Which strain along [110] under uniaxial stress brings the volume per atom of Zn2GaAgSe4 (I-42m) to 23.47 Å³, within 0.02 Å³? Calculations with PBEsol, done in the unnamed plane-wave code, settle this. Runs are possible only at -2.4, -1.2, 0, +1.2 and +2.4 %.

Start at 0 %. The run gives 23.29 Å³. The value so far is too low. Since stretching a crystal usually gives it more volume, the next setting is +2.4 %. It gives 23.47 Å³. This lies within the tolerance. The search is complete after two runs.